## Adjusting share of Sn replaced by Zr to reach a target lattice parameter a for SnO2 (rutile)

Which share of Sn replaced by Zr gives SnO2 (rutile) a lattice parameter a of 4.840 Å, within 0.004 Å? Each run is a PBEsol calculation in VASP 6.6.1. Runs are limited to 0, 25, 50, 75 and 100 %.

Initial setting 100 % gives 4.854 Å. With the first run at one end of the range and its value too high, there is only one direction left to search. 50 % comes next and yields 4.814 Å. From a linear estimate, the target lies at about 82 %. Running the nearest setting, 75 %: 4.839 Å. This is within the tolerance, so the search ends.